# The Young's modulus of crystals of two elements and the closest match to a target

A Young's modulus of 235.1 GPa, within 8.0 GPa, is the target for a search among 13 crystals of two elements. The calculations use optB88-vdW in VASP 6.6.1, one candidate after another.

From earlier calculations, the candidates have the following values of volume per atom:

```
candidate     structure  volume per atom (Å³)
Li2Te      antifluorite                 23.04
ZrN           rock salt                 12.13
TiCu3        Cu3Au type                 13.47
GaN               P-6m2                 13.81
CuAu3        Cu3Au type                 16.58
BN                P-6m2                  8.89
AlNi               R-3m                 12.57
Fe3As             Pm-3n                 12.26
YAl3         Cu3Au type                 19.42
YGa3         Cu3Au type                 19.56
CdI2               R-3m                 36.69
YSn3         Cu3Au type                 26.34
AlN               P-6m2                 12.22
```

For crystals of two elements, earlier results link a larger volume per atom to a lower Young's modulus in most cases. The choice of the next candidate follows this trend.

1. The first candidate is Li2Te, with a Young's modulus of 46.0 GPa.
2. Since the value lies below the target, BN is chosen next for its smaller volume per atom of 8.89 Å³. It yields 236.2 GPa.

This crystal meets the target of 235.1 GPa within the tolerance and is the one that was looked for.